The aim was to find, among 13 crystals of four elements, a crystal whose volume per atom equals 10.863 Å³ to within 0.900 Å³. Each candidate was calculated in turn using PBE in the unnamed plane-wave code. The mean atomic mass of every candidate is known in advance and is given in the following table.

| candidate | structure | mean atomic mass (u) |
|---|---|---|
| SrCaCd4Sb4 | C2/m | 106.4 |
| Y4Ti3NiO12 | P-1 | 37.5 |
| Na2CaIN | P4/mmm | 45.4 |
| ScAlBi2O6 | P-6m2 | 58.6 |
| Y4TiNi3O12 | P-1 | 38.6 |
| AlGaIn2Sb4 | P3m1 | 101.7 |
| MnCoNi3Pt3 | P-4m2 | 109.4 |
| La4CoPdO8 | C2/m | 60.6 |
| TiPd6Si3Ge3 | P3m1 | 76.0 |
| MgZnCd4Te6 | Cm | 108.7 |
| TiTaPt2Si4 | P2/m | 91.4 |
| Sr2HfRuO6 | C2/m | 55.1 |
| La2YScO6 | Pm | 50.8 |

The selection relied on a trend seen in earlier results for crystals of four elements, in which a higher mean atomic mass usually accompanies a larger volume per atom.

For the first candidate, MnCoNi3Pt3, the calculation gave 13.184 Å³.

With the result above the target, the search moved to AlGaIn2Sb4, whose mean atomic mass is lower at 101.7 u, and obtained 33.216 Å³.

Contrary to the rule of thumb, the value for AlGaIn2Sb4 lies further from the target, so the mean atomic mass is not all that matters. The search was continued. To lower the value, a candidate with a lower mean atomic mass was selected. Y4Ti3NiO12, with 37.5 u, gave 11.586 Å³.

This crystal thus satisfies the target of 10.863 Å³ and concludes the search.